### Search over biaxial strain in the (100) plane for a target density in Al7Cu3Ir2Ru2 (P4mm)

Calculations with PBE in VASP 6.6.1 are used to find the biaxial strain in the (100) plane at which the density of Al7Cu3Ir2Ru2 (P4mm) equals 8.236 g/cm³ to within 0.020 g/cm³. No settings other than -2.4, -1.2, 0, +1.2 and +2.4 % can be run.

The initial calculation is made at 0 % and returns 8.482 g/cm³. Status: the value is too high. It is known that stretching a crystal usually lowers its density. Setting +2.4 % lies on the side this indicates, and its result is 8.235 g/cm³. The search ends at +2.4 %, where the value is 8.235 g/cm³. Two runs were needed.